The question here is which strain along [100] under uniaxial stress brings the volume per atom of Na5InGe2 (P2_1/m) to 27.43 Å³, within 0.02 Å³. I ran PBEsol in VASP to find it. The available runs cover -0.8, 0, +0.8 and +1.6 % and nothing in between.

The first run, at 0 %, gives 27.56 Å³. At this point the value was too high, and it is known that stretching a crystal usually gives it more volume. Following that, I tried -0.8 %, which gave 27.44 Å³. That is close enough, so no further runs were needed.